# The mean nearest-neighbour distance of ZrHfS4 (P2/m) as we varied the share of Hf replaced by Sn

What we set out to find was the share of Hf replaced by Sn that brought the mean nearest-neighbour distance of ZrHfS4 (P2/m) to 2.5514 Å within 0.0020 Å, using rev-vdW-DF2 calculations in CP2K. Only the settings 0, 25, 50, 75 and 100 % are admissible for the calculations.

At 75 %, the starting point, the calculation gave 2.5597 Å. Since the result was too high and one run said nothing about the direction, the next run went at 25 %. It came out at 2.5470 Å.

Joining the last two results with a straight line pointed to about 42 % for the target. The run at 50 %, the nearest available setting, gave 2.5585 Å. In the end no setting worked. The target of 2.5514 Å lay between the results for 25 % and 50 %, which were neighbours, but neither result fell within the tolerance. The closer one was 25 %, with 2.5470 Å. A straight line between the two results reached the target at about 35 %.